## Determining the thickness of a film with (110) faces that yields a target surface energy in BeSnAs2 (I-42d)

Calculations with r2SCAN in the unnamed code are used to find the thickness of a film with (110) faces at which the surface energy of BeSnAs2 (I-42d) matches 0.843 J/m², with a tolerance of 0.002 J/m². Runs were possible at 4, 7.9, 11.9 and 15.8 Å only, and the discussion below is confined to these settings.

At 7.9 Å, the initial calculation yields a value of 0.834 J/m².

This value is below the target, and a single run does not reveal in which direction the setting should change. A second calculation is therefore made at 11.9 Å, giving 0.844 J/m².

The result agrees with the target of 0.843 J/m² to within the tolerance, so no further runs are required.